### Selecting from crystals that contain chromium by maximum lasting d-shell moment

Among 14 crystals that contain chromium, we look for one with a maximum lasting d-shell moment of 2.647 μB, within 0.100 μB. The maximum lasting d-shell moment is calculated with PBEsol+DMFT using w2dynamics 1.1.5 on the bands of Quantum ESPRESSO 7.5, for one candidate after another. The crystal structures were relaxed beforehand with r2SCAN, a different method from the one used for these values. The calculations assume a paramagnet at 600 K.

Each candidate's maximum instantaneous d-shell moment has been calculated before, and the values are summarised below.

```
candidate   structure  max. instantaneous moment of a d shell (μB)
MgCrN2       P6_3/mmc                                          1.8
Cr2AlN       P6_3/mmc                                          2.6
Cr4Al3         I4/mmm                                          2.2
CrWSbO         P4/nmm                                          3.7
Cr3W2N5         P-6m2                                          2.5
MnCrCo2Ge2      P-3m1                                          3.4
Ti3CrN4         Pm-3m                                          2.8
CrNi4            I4/m                                          2.3
CrIn2TeO8        Cmmm                                          2.4
Cr2B           I4/mcm                                          1.9
Cr2Al          I4/mmm                                          2.0
TiCr3N4         Pm-3m                                          3.0
CrSi2          P6_222                                          1.8
ZnCr4Ga        P4/nmm                                          2.3
```

Since earlier results for crystals that contain chromium show that a larger maximum instantaneous d-shell moment mostly goes with a larger maximum lasting d-shell moment, we can use the maximum instantaneous d-shell moment to guide the choice.

First we calculate CrIn2TeO8 and obtain 2.032 μB. As the value falls short of the target, a crystal with a larger maximum instantaneous d-shell moment is chosen next. This is Cr2AlN, at 2.6 μB, and the result is 1.804 μB. The rule of thumb does not hold for Cr2AlN, whose result lies further from the target. Clearly more than the maximum instantaneous d-shell moment counts here, and we continue. As the value falls short of the target, a crystal with a larger maximum instantaneous d-shell moment is chosen next. This is TiCr3N4, at 3.0 μB, and the result is 2.709 μB. This crystal therefore meets the target, and the search stops after three runs.